We look for the shear strain between [001] and [110] that brings the maximum zone-centre phonon frequency without LO shift of MgCu (CsCl type) to 245.0 cm⁻¹ (tolerance 0.5 cm⁻¹), using r2SCAN in VASP 6.6.1. Runs are possible only at 0, +0.75, +1.5 and +2.25 %.

At +2.25 %, the first result is 252.9 cm⁻¹. The first run sits at an end of the available range, and its value is too high. This leaves settings on one side only. The next run uses +0.75 % and gives 245.0 cm⁻¹. This lies within the tolerance, so the search ends after two runs.